Here I determine, with MACE-MPA-0 calculations in MACE, the biaxial strain in the (001) plane at which CoNi3Si8 (Pm-3m) has a mean nearest-neighbour distance of 2.337 Å within 0.001 Å. My calculations cover -1.5, -0.75, 0, +0.75 and +1.5 % and nothing else.

My first run is at 0 % and yields 2.327 Å. Because stretching a crystal usually moves its atoms apart and the current value is too low, the next setting to try is +1.5 %. It gives 2.337 Å. It meets the target of 2.337 Å within the tolerance, so I made no further runs.